Finding the biaxial strain in the (010) plane at which ZnCdSeS (Cm) reaches a target band gap

This search targets a band gap of 0.79 eV (within 0.02 eV) for ZnCdSeS (Cm) by varying the biaxial strain in the (010) plane. All runs use PBE in CP2K. Only the settings -3, -1.5, 0, +1.5 and +3 % could be computed, so the answer has to be chosen from among them.

The initial run at 0 % gives a value of 0.96 eV. This is too high, and a single run does not show which direction to take, so I run a second calculation at -3 %. It gives 1.13 eV. A straight line through the last two runs reaches the target at about +3.0 %. The nearest available setting is +3 %, which gives 0.63 eV. A linear estimate from the last two points gives about +1.1 %. I therefore run at +1.5 %, the nearest available setting, and get 0.80 eV. This is close enough to 0.79 eV to meet the tolerance, and I stopped there.